Our goal here: a lattice parameter c of 7.13 Å for InTe (I4/mcm), within 0.01 Å, by choosing the right pressure. All runs are done with PBE in Quantum ESPRESSO. The available settings are 0, 2, 4 and 6 GPa. Nothing in between can be computed.

We start at 0 GPa and get 7.22 Å. A value that is too high has to be corrected, and because pressure usually shortens the lattice parameters, the correction means going to 2 GPa. That run gives 7.12 Å. This value is close enough to the target, and we stop after two runs.